Calculations with r2SCAN, carried out in VASP, were used to determine the pressure at which the mean nearest-neighbour distance of Pt (fcc) equals 2.7635 Å within 0.0020 Å. The search is restricted to the computed settings, namely 0, 4, 8 and 16 GPa.

The run at 0 GPa, the first of the series, gives 2.7887 Å.

As pressure usually brings the atoms closer together, and the value obtained so far was too high, the search continued with 8 GPa. The result was 2.7635 Å. This is within the tolerance, and the search ends here.